**A search for Debye temperature among crystals of space group P3m1 that contain tellurium**

Here we search 11 crystals of space group P3m1 that contain tellurium for a Debye temperature of 164.1 K, to within 5.0 K. Each candidate is calculated in turn with PET-OMat-S+D3(BJ), using UPET.

The mean atomic mass of each candidate is already known and is listed below.

<table>
<tr><th>candidate</th><th>mean atomic mass (u)</th></tr>
<tr><td>Mg3Zn3Te5S</td><td>78.26</td></tr>
<tr><td>Hg3Te2Se</td><td>155.99</td></tr>
<tr><td>Zn6Te2Se3S</td><td>76.37</td></tr>
<tr><td>BeCd2Te2Se</td><td>94.67</td></tr>
<tr><td>Cd2TeS</td><td>96.12</td></tr>
<tr><td>Mg4Te3Se</td><td>69.87</td></tr>
<tr><td>MgZnCd2Te4</td><td>103.11</td></tr>
<tr><td>Zn2TeS</td><td>72.60</td></tr>
<tr><td>Mg3TeSeS</td><td>51.92</td></tr>
<tr><td>Hg2TeS</td><td>140.21</td></tr>
<tr><td>Zn2CdTeSe2</td><td>88.12</td></tr>
</table>

In earlier results for crystals of space group P3m1 that contain tellurium, a lower Debye temperature mostly came with a higher mean atomic mass, so the mean atomic mass serves as a guide. First up is BeCd2Te2Se, which gives 183.9 K. That is too high, so a crystal with a higher mean atomic mass is next: MgZnCd2Te4, whose mean atomic mass is 103.11 u. It gives 164.7 K. This is the crystal we were looking for, found after two runs.